**Tuning the band gap of NaLi2F3 (Immm) by pressure**

The aim is to find the pressure at which NaLi2F3 (Immm) has a band gap of 8.057 eV, to within 0.030 eV. Calculations were carried out with PBEsol in the unnamed plane-wave code. Results can be obtained at 0, 1.5, 3, 4.5 and 6 GPa, but not at intermediate or further settings.

A first calculation at 0 GPa gives a value of 7.470 eV. The value from the first run, taken at an end of the range, was too low. Since the search cannot go further in that direction, it proceeds to 3 GPa, where the value is 7.779 eV. A straight line through the last two runs reaches the target at about 5.7 GPa. The nearest available setting, 6 GPa, gives 8.050 eV. This value meets the target within the tolerance, and the search is therefore complete.